### Selection of a crystal from crystals that contain silicon by its longitudinal speed of sound

Target: a longitudinal speed of sound of 4.88 km/s, within 0.10 km/s. Candidates: 11 crystals that contain silicon. Each is calculated in turn with MACE-MPA-0 in MACE.

Earlier calculations give the volume per atom for every candidate. The table lists them.

```
candidate     structure  volume per atom (Å³)
ZrSiO            P4/nmm                13.347
SrHfSi3O9         P-6c2                14.007
Li2HgSiTeSe3         P1                26.728
Si3SeO8              C2                15.085
Co5Ru2Si2Ge2       P3m1                12.834
LaFePtSi2         I-4m2                17.368
HfSi5N8              Pm                11.513
TiCrSiN             R3m                11.412
CoRuSi2          P4/mmm                11.622
SiGeSn4N8            Pm                15.144
NbCo2MoSi2       Pmn2_1                12.915
```

Among crystals that contain silicon, a larger volume per atom mostly goes with a lower longitudinal speed of sound. Earlier results show this. The search uses it as a guide.

The first candidate is Si3SeO8. Its longitudinal speed of sound comes out as 5.02 km/s. The last result is too high. A crystal with a larger volume per atom is next. This is LaFePtSi2, with a volume per atom of 17.368 Å³. It gives 4.89 km/s. Its value meets the target of 4.88 km/s within the tolerance. The search stops with this crystal.